### Required biaxial strain in the (001) plane for a target density in Pd2As (Cmc2_1)

This memo tracks a search on Pd2As (Cmc2_1). The biaxial strain in the (001) plane is varied until the density is 10.070 g/cm³ within 0.010 g/cm³. All runs use PBE in VASP. We can run at -1.5, -0.75, 0, +0.75 and +1.5 % and at no other setting.

Run 1 at 0 % gives 10.007 g/cm³.
It is known that stretching a crystal usually lowers its density. The value is too low, so -0.75 % is the next setting. It gives 10.075 g/cm³.
This is within the tolerance. The search ends after two runs.